We want a crystal with a Young's modulus of 65.5 GPa, within 8.0 GPa, from a list of 14 crystals of space group F222. Method: PET-OMAD-S, program: UPET 0.3.1, one candidate per run. Earlier calculations give the formation energy for all candidates, collected in this table.

| candidate | formation energy (eV/atom) |
|---|---|
| TiNbSi2Ge2 | -0.56 |
| TiNbSi4 | -0.67 |
| TiNbGe4 | -0.49 |
| TiVGe4 | -0.38 |
| Sc2Ta2GaAs | -0.57 |
| CdHgP4 | -0.04 |
| HfTaSi4 | -0.59 |
| HfNbSi4 | -0.63 |
| TiVSi4 | -0.61 |
| ScTaAl2As2 | -0.46 |
| ZrTiSi2Ge2 | -0.58 |
| Sr10Si3Ge3 | -0.51 |
| ScNbSn4 | -0.34 |
| ScNbGe4 | -0.48 |

In earlier results for crystals of space group F222, those with a higher formation energy mostly showed a lower Young's modulus. So we lean on the formation energy when choosing.

First candidate: TiNbSi2Ge2, with a Young's modulus of 251.5 GPa. Too high, so we chose CdHgP4, with a higher formation energy of -0.04 eV/atom. It gives 62.2 GPa. That settles it: this is the crystal we were looking for.